We want the minimum direct gap of WAsBr (single layer) to come to 0.94 eV, within 0.01 eV, by changing the biaxial strain in its plane. Calculations with r2SCAN in GPAW show when it does. The choice is limited to 0, +0.5, +1 and +2 %, the only settings at which runs can be made.

The search begins at +0.5 %, which gives 0.97 eV.
We are too high, and a single run says nothing about the direction. So we also run at +1 %, which gives 0.95 eV.
That is close enough to the target of 0.94 eV, and we are done after two runs.